How to screen films with (010) faces for a target ionisation energy

Here we look for a crystal with an ionisation energy of 3.894 eV, within 0.070 eV, among 10 films with (010) faces. One candidate at a time is calculated with LAK using VASP. One detail to keep in mind is that the crystal structures were relaxed with PBEsol before these calculations were made. Before we start, let's look at the band gap of each candidate, as found in earlier calculations.

| candidate | crystal structure | film | band gap (eV) |
|---|---|---|---|
| PdSeS(010) | P2_1/c | 5.8 Å | 0.732 |
| ScAlInN3(010) | Imm2 | 8.9 Å | 2.090 |
| Al2GaP3(010) | – | 12 Å, P at the surface | 1.910 |
| ScAlN2(010) | C2/m | 4.5 Å | 0.685 |
| AlIn2P3(010) | Imm2 | 18.2 Å | 1.842 |
| SnSiO4(010) | Pc | 5.3 Å | 3.466 |
| Ge2Sb2Te5(010) | Cm | 6.0 Å | 0.399 |
| BiSbTe2Se(010) | Cm | 4.2 Å | 1.500 |
| AgBi2S3Cl(010) | P2_1/m | 9.9 Å | 1.509 |
| Ga3In2As3P2(010) | Imm2 | 4.1 Å | 1.565 |

For films with (010) faces, earlier results show a common pattern: when the band gap is larger, the ionisation energy is mostly higher as well. Let's use that to pick candidates. The first candidate is Al2GaP3(010), and its ionisation energy comes out as 5.984 eV. That is too high, so next is a crystal with a smaller band gap: ScAlN2(010), at 0.685 eV. It gives 3.927 eV. Here we have found the crystal we wanted, after two runs.